## Finding the pressure at which TiAl3 (I4/mmm) has the required Fermi velocity

PBEsol calculations in VASP are used to find at which pressure the Fermi velocity of TiAl3 (I4/mmm) equals 4.77 ×10⁵ m/s, within 0.01 ×10⁵ m/s. Calculations can be carried out only at the following settings: 0, 3, 6 and 9 GPa.

Starting at 3 GPa, the result is 4.69 ×10⁵ m/s.

This is too low, and one run does not show which way to go, so a second run is made at 9 GPa. It gives 4.77 ×10⁵ m/s. This is within the tolerance of the target, and the search ends.